The aim was to find, among 12 crystals of space group C222_1, one whose band gap is 3.06 eV to within 0.10 eV. I used PBE in GPAW 26.7.0 and calculated one candidate at a time. The following table shows, for every candidate, the mean nearest-neighbour distance known from earlier calculations.

```
candidate,mean nearest-neighbour distance (Å)
GePb3C2,2.41
GeSn3C2,2.30
GeO2,1.77
Si3GeSnC5,1.94
GaIn2Sb3,2.76
SnPb3C2,2.45
Si3GeC2,2.01
Ti3Pt3SiGe2,2.56
SiCO4,1.43
Ga2InAs3,2.53
Al3As2P,2.43
SnSiO4,1.70
```

For crystals of space group C222_1, earlier results indicate that a larger mean nearest-neighbour distance mostly goes with a smaller value of band gap, and I chose the candidates with this in mind.

I started with SiCO4, which gives 6.31 eV.

That is too high, so I turned next to a crystal with a larger mean nearest-neighbour distance: Si3GeC2, whose mean nearest-neighbour distance is 2.01 Å. It gives 0.33 eV.

A straight line through the last two results puts the target at a mean nearest-neighbour distance of about 1.75 Å. Of the remaining candidates, GeO2 comes nearest, at 1.77 Å. It gives 3.12 eV.

This is the crystal sought, with a value that matches 3.06 eV within the tolerance.